Among 12 crystals of three elements, the search is for one with an effective electron mass of 0.08 mₑ within 0.01 mₑ, using PBEsol calculations in the unnamed plane-wave code, one candidate at a time. From earlier calculations, the minimum direct gaps of the candidates are as follows.

| candidate | minimum direct gap (eV) |
|---|---|
| MgZrO3 (P4mm) | 2.58 |
| Cd2SeS (R3m) | 0.63 |
| GaInO3 (R3c) | 1.77 |
| ZrSi2N4 (R3m) | 2.16 |
| GeSnO4 (P6_3) | 2.56 |
| ZnCdTe2 (P3m1) | 0.73 |
| SiSn6O8 (F-43m) | 1.62 |
| KAsO2 (R-3m) | 1.71 |
| La3Au3As4 (I-43d) | 0.83 |
| AlGa7N8 (Cm) | 2.14 |
| Ag3PS4 (I-42m) | 1.17 |
| NaGaS2 (I-42d) | 2.60 |

Earlier results for crystals of three elements show that those with a larger minimum direct gap mostly have a larger effective electron mass, and this guides the choice.

First in line is MgZrO3, whose effective electron mass is 0.44 mₑ.

Too high. Next comes Ag3PS4, whose minimum direct gap is smaller, at 1.17 eV, and its result is 0.19 mₑ.

With the result too high, La3Au3As4 is chosen for its smaller minimum direct gap of 0.83 eV. It yields 0.32 mₑ.

Against the rule of thumb, La3Au3As4 takes the result further from the target. The minimum direct gap alone does not decide, and the search goes on. Since the result is above the target, the next candidate has a smaller minimum direct gap. The choice is Cd2SeS (0.63 eV), which gives 0.08 mₑ.

Thus the crystal being looked for is found after four runs.